This section searches 14 films with (110) faces for an ionisation energy of 5.25 eV within 0.10 eV, calculating one candidate after another with PBEsol in CP2K 2026.2. All calculations use structures previously relaxed with r2SCAN.

The band gap of each candidate is known from earlier calculations and is listed below.

| candidate | crystal structure | film | band gap (eV) |
|---|---|---|---|
| CdPb4Te5(110) | I4/m | 14.2 Å | 0.66 |
| CsKF2(110) | P4/mmm | 8.6 Å | 4.55 |
| TiNiGe(110) | half-Heusler | 11.9 Å | 0.16 |
| Li2SiO3(110) | Cmc2_1 | 14.0 Å | 4.33 |
| HfO2(110) | I4_1/amd | 5.6 Å | 3.94 |
| TaCrO4(110) | I4_1md | 4.6 Å | 0.87 |
| TlPbI3(110) | Cmcm | 17.5 Å | 2.21 |
| CuSi2N3(110) | Cmc2_1 | 4.7 Å | 2.71 |
| AlAs(110) | zinc blende | 12.1 Å | 0.94 |
| HfSi2C3(110) | Cmc2_1 | 14.9 Å | 0.41 |
| Ca2AuN(110) | Cmcm | 3.4 Å | 0.57 |
| Sr2HfSiO6(110) | Fm-3m | 5.5 Å | 1.57 |
| TiSnS4(110) | Imma | 5.0 Å | 0.80 |
| Zn2CdO3(110) | I4/mmm | 4.5 Å | 0.34 |

In earlier results for films with (110) faces, the ionisation energy mostly rises with the band gap: a larger band gap goes with a higher ionisation energy. The candidates are chosen accordingly.

The first candidate is HfSi2C3(110), with an ionisation energy of 3.73 eV.

The result falls short of the target. The next candidate has a larger band gap: CuSi2N3(110) (2.71 eV), giving 5.53 eV.

From a straight line through the two latest results, the band gap sought is about 2.35 eV, so TlPbI3(110), whose band gap of 2.21 eV is nearest among those remaining, is calculated next. It gives 5.94 eV.

The result for TlPbI3(110) moved away from the target, contrary to the rule of thumb, so the band gap does not determine the outcome alone. The search continues. Since the value lies above the target, AlAs(110) is chosen for its smaller band gap of 0.94 eV. It yields 5.32 eV.

This crystal is the one sought, and the search ends after four runs.